### Search for a given shear modulus in crystals of space group Pm that contain sulfur

Target: a shear modulus of 27 GPa, within 1 GPa, among 12 crystals of space group Pm that contain sulfur. Candidates are computed in turn with PET-MAD-S 1.6 in UPET 0.3.1.

The mean nearest-neighbour distance of every candidate is known from earlier calculations and listed below.

```
candidate	mean nearest-neighbour distance (Å)
MgHg3SeS3	2.53
Zn6Be4Te6SeS3	2.36
Cs4Hg2TeS3	2.86
Zn8Te3Se2S3	2.43
Zn8Te3Se3S2	2.44
Cd10Te8SeS	2.76
Ga2Tl2SeS3	2.48
Sb4Te4SeS	2.83
Zn6TeSe3S2	2.41
Zr2As3S12N	2.11
Hg6TeSe3S2	2.64
Zn3Cd3Te4SeS	2.58
```

Earlier results for crystals of space group Pm that contain sulfur show that a larger mean nearest-neighbour distance mostly goes with a lower shear modulus, which guides the choice.

The search starts with Sb4Te4SeS, which gives 12 GPa. To go up, the next choice is Ga2Tl2SeS3, whose mean nearest-neighbour distance of 2.48 Å is smaller. It gives 19 GPa. The result is too low. Next comes Zn6Be4Te6SeS3, whose mean nearest-neighbour distance is smaller (2.36 Å). It gives 30 GPa. The linear estimate from the last two results is a mean nearest-neighbour distance of about 2.39 Å. The closest remaining candidate is Zn6TeSe3S2, at 2.41 Å: 30 GPa. This is too high. The next candidate should have a larger mean nearest-neighbour distance. Zn8Te3Se3S2, at 2.44 Å, gives 28 GPa. This is the crystal that was wanted, and the search ends.